## Setting the density of GaN (wurtzite) by varying the biaxial strain in the (0001) plane

This part of the report searches for the biaxial strain in the (0001) plane that gives GaN (wurtzite) a density of 5.80 g/cm³, within 0.02 g/cm³, based on calculations with PBE in VASP. Only the settings 0, +1.2, +2.4 and +3.6 % were available for the runs.

I started with a run at 0 %, which gives 5.91 g/cm³.

It is known that stretching a crystal usually lowers its density. As the current value was too high, this pointed towards +1.2 %, and that run returned 5.80 g/cm³.

As this falls within the allowed deviation from 5.80 g/cm³, the search stopped here, having taken two runs in total.